This memo describes a search for the biaxial strain in the (11-20) plane at which Cu3Pt2 (R-3m) has a volume per atom of 14.02 Å³, within 0.03 Å³. Each run is a calculation with PBE in Quantum ESPRESSO 7.5. Only the settings -1, 0, +1 and +2 % can be used for the calculations.

The first run, at 0 %, gives 13.63 Å³. So far the result is too low. It is known that stretching a crystal usually gives it more volume, and this points to +2 % as the next setting. That run gives 14.00 Å³. The value falls within the tolerance of the target, which completes the search in two runs.